At which pressure does the lattice parameter a of LaAs (rock salt) equal 6.169 Å, within 0.006 Å? The question is answered by PBE calculations in Quantum ESPRESSO 7.5. The setting can take only the values 0, 1, 2, 3 and 4 GPa, and no others are available for calculation.

The initial run is made at 0 GPa and gives 6.197 Å. At this stage the result was too high. It is known that pressure usually shortens the lattice parameters. Accordingly, the search moved to 1 GPa, where the calculated value was 6.166 Å. This satisfies the tolerance. In total the search comprised two runs. An interpolation between the runs gives about 0.90 GPa for exactly 6.169 Å.